For PtRu3 (P-6m2), the biaxial strain in the (0001) plane yielding a volume per atom of 13.925 Å³ to within 0.020 Å³ is sought. PET-MAD-S 1.6 calculations with UPET 0.3.1 are used for this purpose. Only the settings -1.5, -1, -0.5 and 0 % were accessible to the calculations.

The first run, at 0 %, gives 13.963 Å³.

-1 % was tried next, because the value so far was too high and stretching a crystal usually gives it more volume. It gave 13.778 Å³.

With the target enclosed by the results at -1 % and 0 %, the next calculation is made at -0.5 %, between the two, and gives 13.871 Å³.

No setting meets the tolerance. The neighbouring settings -0.5 % and 0 % give results either side of the target of 13.925 Å³, but neither lies close enough. The nearer is 0 %, with 13.963 Å³, and a straight line between the two results reaches 13.925 Å³ at about -0.21 %.